Which of these 16 crystals that contain selenium has a volume per atom of 19.085 Å³, within 0.300 Å³? I calculated the volume per atom with LDA in SIESTA, one candidate at a time. Known mean atomic mass of the candidates:

| candidate | structure | mean atomic mass (u) |
|---|---|---|
| Al2CuAsSe2 | I-4m2 | 58.40 |
| Sn3TeSe2 | C2/c | 106.95 |
| W3MoSe6S2 | Pm | 98.78 |
| ZrTiTe2Se2 | Pm | 92.04 |
| Li2HfPbSe4 | Pmm2 | 89.43 |
| AlGaTeSe2 | R3m | 76.45 |
| MgZn2CdSe4 | P3m1 | 72.92 |
| ZrTiSn2Se8 | P2/m | 84.02 |
| MgHgSe2 | P-4m2 | 95.71 |
| ZnCu2SnSe3S | Cm | 72.52 |
| Zn4SeS3 | Amm2 | 54.58 |
| ZnHg3Se2S2 | Cm | 111.15 |
| GeSnBi2Se5 | R3m | 111.57 |
| Ga2SeO2 | I4/mmm | 50.08 |
| Pb3TeSeS | P3m1 | 143.37 |
| ReSnSe2S2 | P3m1 | 87.83 |

For crystals that contain selenium, earlier results point to a pattern: a higher mean atomic mass usually comes with a larger volume per atom. That is what I went by here. First candidate: ZnCu2SnSe3S, with 21.789 Å³. That is too high, so next is a crystal with a lower mean atomic mass: Zn4SeS3, with 54.58 u. It gives 19.203 Å³. This crystal fits the target within the tolerance, and I stopped the search after two runs.